Finding the biaxial strain in the (0001) plane that gives Mg (hcp) the wanted Fermi velocity

The goal is a Fermi velocity of 10.04 ×10⁵ m/s for Mg (hcp), within 0.02 ×10⁵ m/s. We vary the biaxial strain in the (0001) plane and calculate each setting with TPSS in VASP. The workflow accepts only 0, +1, +2 and +3 % as settings, so the answer has to come from this list.

Starting at +1 %, we obtain 10.13 ×10⁵ m/s. Since the value is too high and one point gives no direction, we add a run at 0 %, which yields 10.24 ×10⁵ m/s. The linear estimate from the last two runs points to about +1.8 %, so we run the nearest setting, +2 %, and get 10.04 ×10⁵ m/s. This meets the target of 10.04 ×10⁵ m/s within the tolerance, which ends the search after three runs.